Adjusting pressure to reach a target lattice parameter c in La3Ti2N3O4 (I-4m2)

At which pressure does La3Ti2N3O4 (I-4m2) have a lattice parameter c of 20.3943 Å, to within 0.0200 Å? Calculations with PBEsol in VASP 6.6.1 are used to answer this. Runs are possible only at the following settings: 0, 4, 8 and 12 GPa.

Starting at 12 GPa, the calculation gives 20.1295 Å.
The value so far is too low. Because pressure usually shortens the lattice parameters, the next run uses 8 GPa, which gives 20.2509 Å.
A straight line through the last two runs reaches the target at about 3.3 GPa. The nearest available setting is 4 GPa, which gives 20.3834 Å.
That is close enough to 20.3943 Å, and the search stops after three runs.